# Search among crystals that contain tin for a set mean nearest-neighbour distance

The task is to find a mean nearest-neighbour distance of 2.6187 Å, within 0.0200 Å, among 8 crystals that contain tin. Candidates are calculated one at a time using SevenNet-l3i5 in SevenNet. The following table gives the known mean atomic mass for all candidates.

| candidate | mean atomic mass (u) |
|---|---|
| Cu9AuSn2 (P3m1) | 83.9 |
| CuSn (NiAs type) | 91.1 |
| NaLaSn2O6 (Fm-3m) | 49.5 |
| Ti2GeSnO6 (Fm-3m) | 38.3 |
| Zn2SnO3 (I4/mmm) | 49.6 |
| Au3PtSn2Bi2 (P3m1) | 180.2 |
| Si3GeSn2C4 (R3m) | 44.2 |
| CdCu2SnTe2S2 (Fmm2) | 84.7 |

Earlier results for crystals that contain tin show that those with a higher mean atomic mass mostly have a larger mean nearest-neighbour distance. This guides the choice of candidates.

Starting with Zn2SnO3, we obtain 2.1404 Å. Too low. The next choice is CuSn, whose mean atomic mass of 91.1 u is higher, and its result is 2.6317 Å. That meets the target of 2.6187 Å within the tolerance. The search ends here, after two runs.